There are 14 crystals that contain gallium to choose from, and the aim is an effective electron mass of 0.23 mₑ, within 0.02 mₑ. Each candidate's effective electron mass is computed separately at the PBE level in Quantum ESPRESSO.

Previous calculations provide the band gap for all of the candidates. These values are given below.

```
candidate     structure  band gap (eV)
Y2GaN3             P3m1           0.58
Al2GaN3              Cm           3.17
Li2AlGaO4          C2/m           4.54
Al4Ga3As7           R3m           0.78
AlGa2InO6         P-3m1           2.02
GaAl3N4           P-43m           3.32
GaInBN3              Cm           1.24
Al2GaInCu4O8       P2/m           1.10
ScGaInN3             Cm           1.52
Ga4TeSeS2            Pm           1.02
Y3GaO6               R3           4.09
AlGa2In3N6           Cm           0.54
ScAl2GaN4            Cm           2.92
GaIn3P4           P-43m           0.62
```

In earlier results for crystals that contain gallium, the band gaps and effective electron masses have mostly risen together, a larger band gap usually meaning a larger effective electron mass. The selection follows this pattern. The calculation for Li2AlGaO4, the first candidate, yields 0.46 mₑ. As the result exceeds the target, the next candidate should have a smaller band gap. AlGa2InO6, with 2.02 eV, yields 0.24 mₑ. This is the crystal that was looked for, and no further candidates need be examined.